Among 12 crystals of three elements, one with a Fermi velocity of 3.5 ×10⁵ m/s within 0.2 ×10⁵ m/s is searched for. Each candidate is calculated in turn with rVV10 using VASP 6.6.1. All structures had been relaxed with PBE before the values were calculated.

The following table gives the mean atomic mass of each candidate, known in advance.

```
candidate,mean atomic mass (u)
Hf2NiRu (Heusler),129
HgSbS2 (R-3m),97
VSiC2 (P-4m2),26
AlFeCo2 (P4/mmm),50
YHfRu2 (P4/mmm),117
CoNiSn2 (Pmm2),89
HgSbSe2 (R-3m),120
HgSbO2 (R-3m),89
Ti2AlGa (P4/mmm),48
Zn2FePd (P4/mmm),73
Zn2PdPt (P4/mmm),108
TaSiC2 (P-4m2),58
```

For crystals of three elements, earlier calculations indicate that the Fermi velocity is mostly higher where the mean atomic mass is higher. Candidates are selected with this in mind.

For HgSbS2, the first candidate, the Fermi velocity comes out as 6.1 ×10⁵ m/s. Too high. A lower mean atomic mass is chosen next, that of Ti2AlGa (48 u), which yields 3.5 ×10⁵ m/s. The search among the crystals ends here, since this one fulfils the condition.